### Selecting among crystals of two elements by density

The search covers 13 crystals of two elements for a density of 4.206 g/cm³ ± 0.300 g/cm³. Each candidate is calculated separately with MS2 in VASP 6.6.1. Known mean atomic mass for all candidates is listed below.

| candidate | structure | mean atomic mass (u) |
|---|---|---|
| CdTe | zinc blende | 120 |
| GaAs | wurtzite | 72 |
| InPd | CsCl type | 111 |
| WC | WC type | 98 |
| BAs | zinc blende | 43 |
| KCl | rock salt | 37 |
| ZnS | wurtzite | 49 |
| Mn3Sb | Cu3Au type | 72 |
| BP | zinc blende | 21 |
| PbSe | CsCl type | 143 |
| CuO | wurtzite | 40 |
| TaS2 | CdI2 type | 82 |
| CuPd | R-3m | 85 |

Earlier results for crystals of two elements show that those with a higher mean atomic mass mostly have a higher density. This guides the choice of the next candidate.

Candidate one, PbSe, yields 9.249 g/cm³.

To bring the value down, WC (mean atomic mass 98 u, so lower) is tried: 15.672 g/cm³.

WC shifted the value the wrong way. Mean atomic mass does not account for everything here. BP follows, chosen for its lower mean atomic mass of 21 u. Result: 3.004 g/cm³.

A straight line through the last two results puts the target at a mean atomic mass of about 28 u. Closest among those left is KCl (37 u), which gives 1.987 g/cm³.

The result for KCl moved away from the target, against the rule of thumb. Mean atomic mass is not the only factor. ZnS follows, chosen for its higher mean atomic mass of 49 u. Result: 4.136 g/cm³.

That meets the target within the tolerance. This crystal is the one sought, and the search ends here.